This search varies the share of Cl replaced by Br for MnCdCl4 (single layer). The target lattice parameter a is 3.976 Å, within 0.008 Å. Each run is a calculation with PET-OMat-S in UPET. Only the settings 0, 25, 50, 75 and 100 % can be computed.

The search starts at 50 %. The result is 3.859 Å. Too low. With one run, the way to go is unclear. The second run, at 0 %, gives 3.804 Å. The last step went the wrong way. The next run is at 75 %, on the other side. It gives 3.915 Å. The direction was right. The next run is at 100 %, further along. Result: 3.973 Å. This is close enough. The search stops.

The table lists all runs in the order in which they were made.

```
share replaced (%),a (Å)
50,3.859
0,3.804
75,3.915
100,3.973
```